## On the thickness of a film with (110) faces needed for a given ionisation energy in PbSe (rock salt)

Which thickness of a film with (110) faces gives PbSe (rock salt) an ionisation energy of 4.785 eV, within 0.007 eV, is determined here by calculations with LDA in VASP. Runs could be performed at 4.4, 8.7, 13.1 and 17.4 Å and at no other settings.

A first calculation at 13.1 Å gives 4.804 eV. A second run at 8.7 Å is needed, because the value is too high and one run does not reveal which way to move. It gives 4.817 eV. Turning in the other direction, a run at 17.4 Å gives 4.787 eV. That result is within the tolerance, and no further runs were needed.